Identifying one of the crystals that contain lead with a specified formation energy

Among 11 crystals that contain lead, a crystal with a formation energy of 1.11 eV/atom is sought, within a tolerance of 0.10 eV/atom. Each candidate is calculated in turn, with PBE in CP2K 2026.2. The candidates and their known values of the mean atomic mass are listed below.

```
candidate    structure  mean atomic mass (u)
Si3Sn2Pb2C3        R3m                  77.2
BaSrZrPbO6        Pmm2                  61.9
ZrSnPb2O6         I4/m                  72.0
TaSiGe4Pb2       P-42m                 114.2
Ge2Pb5C3           R3m                 121.7
SnPb3            P-4m2                 185.1
HfTiPb2O6        Fm-3m                  73.7
Ca2Sn3Pb3        P-4m2                 132.2
KAgPbN2          P-4m2                  76.4
MgPbSe2           R-3m                  97.4
MgPb              R-3m                 115.8
```

Among crystals that contain lead, a higher mean atomic mass has in earlier results mostly gone with a higher formation energy, and the selection is made accordingly.

Starting with MgPbSe2, the result was −0.85 eV/atom.

As the value is too low, the search moved to a higher mean atomic mass, choosing Ge2Pb5C3 (121.7 u). The calculation gave 1.05 eV/atom.

This identifies the crystal in question, and no further candidates were examined.